# Matching a chosen Young's modulus within crystals of four elements

The search covers 10 crystals of four elements, looking for a Young's modulus of 33.81 GPa give or take 7.00 GPa. Each candidate is calculated in turn, with SevenNet-l3i5 in SevenNet 0.13.0.

Values of volume per atom for the candidates come from earlier calculations and are given below.

```
candidate	structure	volume per atom (Å³)
BeCd2Se2S	I-4m2	24.203
NaLi3B4O8	P1	10.918
YAlGa4N6	Cm	12.488
ScTaFeRu	P4mm	15.499
Cs2CuPBr6	P4/mmm	31.172
LaAl2BiO6	P4/mmm	11.014
Zr2Hf2CN2	R3m	14.097
HfGeSn2O8	Immm	11.974
CoNiPtSi6	Imm2	14.002
LaYFe2O6	P-3m1	13.781
```

For crystals of four elements, earlier results link a larger volume per atom with a lower Young's modulus in most cases. That trend steers the choice of candidate.

1. Starting with Zr2Hf2CN2, the result is 229.93 GPa.
2. That is too high, so next comes a crystal with a larger volume per atom: BeCd2Se2S, at 24.203 Å³. It gives 51.63 GPa.
3. Since the value is too high, Cs2CuPBr6 is chosen for its larger volume per atom of 31.172 Å³. Its result is 34.82 GPa.

This is the crystal that was looked for, so the search ends here.